Which biaxial strain in the (0001) plane brings Ge2As2Te5 (P-3m1) to the desired strain normal to the plane

The question was at which biaxial strain in the (0001) plane the strain normal to the plane of Ge2As2Te5 (P-3m1) comes to -1.6 %, within 0.2 %. I answered it by calculations with rev-vdW-DF2 in VASP 6.6.1. Runs are possible only at the following settings: -1.6, -0.8, +0.8 and +1.6 %.

At -0.8 %, the first calculation gave 0.8 %. It is known that a crystal that is stretched in a plane usually gets thinner across it. As the value was too high, the next run used +1.6 %, and the result was -1.7 %. With this result the target is met within the tolerance, after two runs. Interpolating between the runs, exactly -1.6 % would be reached at about +1.504 %.